The question was at which pressure the minimum direct gap of AlGaIn2S6 (P-6m2) would reach 0.44 eV, within 0.01 eV. Calculations with PBEsol in the unnamed plane-wave code were used to answer it. No settings other than 0, 0.5, 1, 1.5 and 2 GPa could be used for the runs.

The value obtained in the first run, at 2 GPa, was 0.51 eV. The first run used the extreme setting at one end of the available range, and its value was already too high. Only settings on one side of it could therefore bring the value down, and the next run used 1.5 GPa, which gave 0.48 eV. The last two runs, joined by a straight line, pointed to about 0.83 GPa. The next run was therefore made at 1 GPa, the nearest setting available, and gave 0.44 eV. It fell within the tolerance, so the search stopped at this point.

The entries in the table below follow the sequence in which the calculations were performed.

| pressure (GPa) | minimum direct gap (eV) |
|---|---|
| 2 | 0.51 |
| 1.5 | 0.48 |
| 1 | 0.44 |